I searched 10 crystals of three elements for a formation energy of -3.06 eV/atom within 0.10 eV/atom. The formation energy of each candidate was computed individually with PBE in CP2K. For each candidate, the mean nearest-neighbour distance was already available from earlier calculations. These values are as follows.

```
candidate  structure  mean nearest-neighbour distance (Å)
Ge2PbSe3       P-3m1                                 2.90
CaOsO3        I4/mcm                                 2.06
Zr3HfO8        P-4m2                                 2.07
InSbSe3         Immm                                 2.85
Bi2CS             Cm                                 2.53
Co2SeS        P2_1/m                                 2.21
HfTiO4          Pmmm                                 2.01
ZrMoSi2         R-3m                                 2.56
LaTaO4        Pmn2_1                                 1.97
AlOs2W       Heusler                                 2.66
```

For crystals of three elements, earlier results indicate that the formation energy is mostly higher where the mean nearest-neighbour distance is larger. I chose the candidates accordingly.

A first calculation for CaOsO3 gave -1.69 eV/atom. With the result too high, a smaller mean nearest-neighbour distance was called for, and LaTaO4 (1.97 Å) came next, giving -3.09 eV/atom. With this result inside the tolerance, this crystal is the one sought, found after two runs.